Among 9 films that contain aluminium, the aim was to find one with an electron affinity of 4.076 eV, within 0.030 eV. Each candidate was calculated separately with LDA in Quantum ESPRESSO 7.5. For each candidate, the band gap was known from earlier calculations. The values were as follows.

<table>
<tr><th>candidate</th><th>crystal structure</th><th>film</th><th>band gap (eV)</th></tr>
<tr><td>InAlN2(11-20)</td><td>P3m1</td><td>9.8 Å</td><td>1.1</td></tr>
<tr><td>Al2Ga5In3N10(11-20)</td><td>–</td><td>8 Å, Al at the surface</td><td>1.1</td></tr>
<tr><td>AlInCu2O4(010)</td><td>C2/m</td><td>6.0 Å</td><td>0.5</td></tr>
<tr><td>AlGa2P3(11-20)</td><td>P3m1</td><td>5.7 Å</td><td>0.3</td></tr>
<tr><td>AlIn2As2P(010)</td><td>Cm</td><td>8.3 Å</td><td>1.1</td></tr>
<tr><td>Al2Ga2InAs5(010)</td><td>Imm2</td><td>4.0 Å</td><td>1.4</td></tr>
<tr><td>YAlO3(11-20)</td><td>P3m1</td><td>9.9 Å</td><td>2.8</td></tr>
<tr><td>Al2SbAs(11-20)</td><td>R3m</td><td>18.7 Å</td><td>0.5</td></tr>
<tr><td>Al2Ga3N5(110)</td><td>–</td><td>8 Å, Al at the surface</td><td>1.6</td></tr>
</table>

Earlier results for films that contain aluminium showed that those with a larger band gap mostly had a smaller electron affinity, and this was used to guide the choice of candidates.

First, AlIn2As2P(010) was calculated, giving an electron affinity of 4.225 eV. The value was too high. The next candidate therefore had a larger band gap: Al2Ga2InAs5(010), with 1.4 eV, which gave 4.062 eV. This identified the crystal that had been sought, so no more candidates were checked.